An elastic constant C12 of 20.4 GPa, within 4.0 GPa, is sought among 11 crystals that contain strontium. For this purpose, the candidates are calculated individually with VASP at the PBEsol level.

For each candidate, the formation energy has been obtained in earlier calculations. These values are collected in the table below.

```
candidate,formation energy (eV/atom)
SrAs2O6 (P-31m),-1.897
SrIn2H2 (P-3m1),-0.317
SrCa2Se3 (P-3m1),-2.045
Sr2LuFeO6 (Fm-3m),-2.576
Sr3LiAsO6 (R-3c),-2.467
Sr2HfNbO6 (P4/mmm),-3.202
RbSr2AsBr2 (P-6m2),-1.617
Sr2TiMnO6 (Fm-3m),-2.857
SrTaNO2 (P4mm),-2.474
SrCaTi2O6 (P4/mmm),-3.250
Sr2PCl (R-3m),-1.701
```

For crystals that contain strontium, a higher formation energy has been found in earlier results to go mostly with a lower elastic constant C12, and the selection was guided accordingly.

For Sr2LuFeO6, the first candidate, the elastic constant C12 is calculated to be 92.4 GPa.

With the result above the target, RbSr2AsBr2 is selected next for its higher formation energy of -1.617 eV/atom. This yields 20.4 GPa.

This crystal is thus the one sought, and no further candidates were calculated. In total, two runs were made.